The question is this. At which share of As replaced by Sb does the density of Al4As3P (P-43m) reach 3.63 g/cm³, within 0.03 g/cm³? We answer it with calculations using PET-OMat-S+D3(BJ) in UPET 0.3.1. The available settings are limited to 0, 33.3, 66.7 and 100 %. Other settings cannot be computed.

We start at 66.7 %. The result is 3.78 g/cm³. We are above the target so far. To learn which way to go, we calculate at 33.3 % as well, which gives 3.61 g/cm³. That value is near enough to the target, so we stop after two runs.